# Crystals that contain gallium screened for a target maximum zone-centre phonon frequency without LO shift

The question addressed here is which of 12 crystals that contain gallium reaches a maximum zone-centre phonon frequency without LO shift of 653 cm⁻¹, with a tolerance of 20 cm⁻¹. It is answered by calculating the maximum zone-centre phonon frequency without LO shift with PBE in VASP, candidate by candidate. For each candidate, the bulk modulus is available from earlier work and appears in the table below.

```
candidate      structure  bulk modulus (GPa)
Al2Ga3AsP4          Imm2               75.82
AlGaIn2Sb4           R3m               40.91
Ga2In3As3P2          R3m               55.78
Ga3InSb4              Pm               42.12
AlGaSbP             Pmm2               59.78
GaInCu2O4           P2/m              131.84
Ga2CdS4              I-4               37.37
ScGaN2              P3m1              145.75
ScAlGa2N4           P3m1              162.55
GaSb         zinc blende               44.57
GaBSbP               R3m               82.44
GaAlSb2              R3m               47.07
```

In earlier results for crystals that contain gallium, those with a higher bulk modulus have, for the most part, a higher maximum zone-centre phonon frequency without LO shift. The selection of candidates takes this into account.

The initial calculation, for AlGaSbP, returns 379 cm⁻¹. Too low. The search turns to GaInCu2O4, whose bulk modulus of 131.84 GPa is higher, and finds 648 cm⁻¹. The deviation from the target is within the tolerance, which identifies this crystal as the one sought.